# Searching crystals of two elements for a given Fermi velocity

I wanted one of 10 crystals of two elements with a Fermi velocity of 10.87 ×10⁵ m/s, within 0.30 ×10⁵ m/s. The candidates were calculated one by one with PBEsol in ABINIT 10.8.3. These are the volume per atom values from earlier calculations, one per candidate:

\begin{tabular}{lr}
\hline
candidate & volume per atom (Å³) \\
\hline
Nb3Ni (Cu3Au type) & 15.87 \\
YSn3 (Cu3Au type) & 25.11 \\
TaN (NiAs type) & 10.42 \\
TiSi (Cmmm) & 14.15 \\
MgRh (CsCl type) & 14.67 \\
LuAl3 (Cu3Au type) & 17.73 \\
InSb (P4/mmm) & 28.04 \\
ZnAg (P4/mmm) & 15.15 \\
NaSi (rock salt) & 24.22 \\
Mg2Zn (antifluorite) & 21.75 \\
\hline
\end{tabular}

For crystals of two elements, earlier results suggest that those with a larger volume per atom mostly have a higher Fermi velocity too. That helps narrow down which candidate to try.

First up: NaSi, with a Fermi velocity of 6.65 ×10⁵ m/s. The value falls short, so the search moves to a larger volume per atom. InSb, with 28.04 Å³, comes out at 10.86 ×10⁵ m/s. It's within the tolerance, so this is the one. Total: two runs.